At what biaxial strain in the (0001) plane does WN (wurtzite) reach a density of 14.856 g/cm³, within 0.040 g/cm³? Calculations with PBEsol in VASP can answer that, as follows. Of all the settings one might want, only -3.6, -2.4, -1.2 and 0 % can actually be computed.

The first run, at 0 %, gives 14.168 g/cm³. The value so far is too low. Since stretching a crystal usually lowers its density, the next setting to try is -1.2 %, which gives 14.389 g/cm³. Fitting a straight line to the last two runs gives roughly -3.7 %. Taking the nearest available setting, -3.6 %, the result is 14.874 g/cm³. That falls within the tolerance around the target, which ends the search.